Using ABINIT 10.8.3 with PBEsol, we change the pressure for HfPbSO2 (P4/mmm) until its minimum direct gap lies within 0.010 eV of 1.260 eV. The calculations use structures relaxed previously with PBE. The available settings are 0, 3, 6, 9 and 12 GPa, and no others.

We start at 0 GPa and obtain 1.452 eV. Since the first run, at an extreme setting, came out too high, the search can only move in one direction. 3 GPa is next and yields 1.403 eV. A linear estimate based on the last two runs gives about 11.8 GPa. The closest setting available is 12 GPa, with 1.254 eV. That meets the target 1.260 eV within the tolerance. Search complete after three runs.

For reference, the following table collects the runs described above in the order in which they were made.

```json
[
  {"pressure (GPa)": 0, "minimum direct gap (eV)": 1.452},
  {"pressure (GPa)": 3, "minimum direct gap (eV)": 1.403},
  {"pressure (GPa)": 12, "minimum direct gap (eV)": 1.254}
]
```